Which of 14 crystals of the CsCl type that contain zinc has a density of states near the Fermi level of 0.633 states/eV per atom, within 0.030 states/eV per atom? We calculate the density of states near the Fermi level with r2SCAN in VASP 6.6.1, one candidate at a time.

From earlier calculations, the volume per atom of each candidate is known:

```
candidate  volume per atom (Å³)
LuZn                     20.833
LaZn                     26.451
ZrZn                     18.374
MgZn                     17.287
ZnRh                     13.372
ZnO                       9.323
YZn                      22.630
ZnAu                     15.640
ZnPt                     14.188
ZnRe                     13.754
ZnNi                     11.619
GdZn                     23.019
ScZn                     18.541
ZnAg                     15.547
```

Among crystals of the CsCl type that contain zinc, earlier results link volume per atom and density of states near the Fermi level: those with a larger volume per atom mostly have a higher density of states near the Fermi level. This helps us pick. We calculate ZnNi first. It gives 0.565 states/eV per atom. Since the result is too low, we choose a crystal with a larger volume per atom. This is ZnRh, at 13.372 Å³. Its result is 0.590 states/eV per atom. A straight line through the last two results puts the target at a volume per atom of about 16.387 Å³. Of the remaining candidates, ZnAu comes nearest (15.640 Å³). It gives 0.223 states/eV per atom. ZnAu breaks the rule of thumb. Its result moved away from the target. Clearly volume per atom is not the only factor. We go on. Since the result is too low, we choose a crystal with a larger volume per atom. This is YZn, at 22.630 Å³. Its result is 0.907 states/eV per atom. From a straight line through the two most recent points, a volume per atom of about 19.830 Å³ is expected to meet the target. Among those left, LuZn (20.833 Å³) is nearest, and its result is 0.645 states/eV per atom. The result is within the tolerance of the target. We have found the crystal.